The question addressed was at what strain along [111] under uniaxial stress the band gap of ZnAl2O4 (spinel) would be 4.032 eV, with a tolerance of 0.010 eV. It was answered by a series of revPBE+D3(BJ) calculations in SIESTA. Structural relaxation had been carried out separately, with PBEsol, prior to these calculations. No settings other than 0, +0.75, +1.5 and +2.25 % could be used for the runs.

Starting at +0.75 %, the calculation gave a value of 4.167 eV. This was higher than the target. A single result did not show in which direction to move, so the calculation was repeated at +2.25 %, which gave 4.034 eV. This value satisfied the tolerance set for the target, and the search finished after two runs in total.